# Searching crystals that contain zinc for a chosen shear modulus

Here the goal is a shear modulus of 57 GPa, to within 1 GPa, and the candidates are 9 crystals that contain zinc. Using MACE-MPA-0 in MACE 0.3.16, we calculate them one at a time.

We can start from earlier results, which give the following values of mean nearest-neighbour distance for the candidates.

| candidate | mean nearest-neighbour distance (Å) |
|---|---|
| ScZnTl (P6_3/mmc) | 2.833 |
| ZnIn4CdS8 (F-43m) | 2.522 |
| Ti2MnZnO6 (R3) | 1.931 |
| RbScZnN2 (P-4m2) | 2.318 |
| Zn2Ge (antifluorite) | 2.613 |
| MgTiZnSnO6 (R3) | 1.972 |
| Zn4TeSe2S (Pm) | 2.451 |
| MnZnO2 (P3m1) | 2.028 |
| Mg2Zn3CdO6 (Pm) | 2.145 |

The choice is guided by a pattern seen earlier in crystals that contain zinc. Those whose mean nearest-neighbour distance is larger mostly have a lower shear modulus. The first candidate is ZnIn4CdS8, with a shear modulus of 24 GPa. The value lies below the target. A crystal with a smaller mean nearest-neighbour distance should help, so MgTiZnSnO6 (1.972 Å) is next, giving 54 GPa. Since the value falls short, we look for a smaller mean nearest-neighbour distance and choose Ti2MnZnO6, with 1.931 Å. Its result is 57 GPa. This crystal fits the target of 57 GPa, and the search ends here.